The search concerns which of 9 crystals that contain antimony has an effective electron mass of 0.278 mₑ to within 0.020 mₑ. Candidates are evaluated one by one using PBEsol in GPAW 26.7.0. Below, the candidates are given with the band gap known from earlier calculations.

```
candidate       structure  band gap (eV)
LiMgSb             P6_3mc           0.97
Al5Ga2InSb2As6         Pm           0.60
AuSbP2O7               C2           1.93
Na2Mg2SbP            P4mm           0.82
Al8Sb4As3P          I-4m2           0.60
KLi2Sb            Heusler           1.46
MgSiSb2            Pna2_1           0.72
Cs5Sr2Sb3          I4/mmm           0.38
Al2In6SbAsP6           Cm           0.52
```

Earlier results for crystals that contain antimony show that a larger band gap mostly goes with a larger effective electron mass, and this trend is used to guide the choice of candidates.

For AuSbP2O7, chosen as the starting candidate, the effective electron mass is found to be 1.164 mₑ. A smaller band gap is sought next because the value is too high, and Al5Ga2InSb2As6, with a band gap of 0.60 eV, gives 0.069 mₑ. Linear estimation based on the last two results indicates a band gap of roughly 0.85 eV. The candidate nearest to this, Na2Mg2SbP at 0.82 eV, results in 0.208 mₑ. From a straight line through the two most recent results, a band gap of about 0.93 eV is expected to meet the target. LiMgSb (0.97 eV) comes closest among those left and gives 0.286 mₑ. The target of 0.278 mₑ is thus met by this crystal, and no further candidates were examined.